Screening crystals that contain potassium by band gap

Which of 10 crystals that contain potassium has a band gap of 0.8 eV, within 0.1 eV? You calculate the band gap for one candidate at a time with LDA in CP2K 2026.2. Before these calculations, another method, PBEsol, relaxed the structures.

The mean atomic mass is known for all candidates and appears in the following table.

```
candidate         mean atomic mass (u)
KMnCu3S4 (P-43m)                  45.9
K2NiF4 (I4/mmm)                   30.4
KCd13 (Fm-3c)                    107.2
K3La2YTe6 (C2/m)                 104.1
KSc2AgO4 (C2/m)                   37.6
K3FeF6 (Fm-3m)                    28.7
KVAs (P4/nmm)                     55.0
KBrF6 (R-3)                       29.1
K3As5O9 (P31m)                    37.4
KFeF3 (P4/mmm)                    30.4
```

Past results for crystals that contain potassium guide the search. In these crystals a higher mean atomic mass mostly means a smaller band gap.

1. You start with K3As5O9, which gives 2.8 eV.
2. The result lies above the target. You move to a higher mean atomic mass and pick K3La2YTe6 (104.1 u), which yields 1.3 eV.
3. To bring the value down, you take KCd13, with a higher mean atomic mass (107.2 u), and obtain 0.0 eV.

None of the untried candidates has a mean atomic mass between 104.1 u and 107.2 u, the range that the results and the search rule point to. The search therefore ends without a match after three runs. The closest value comes from K3La2YTe6: 1.3 eV.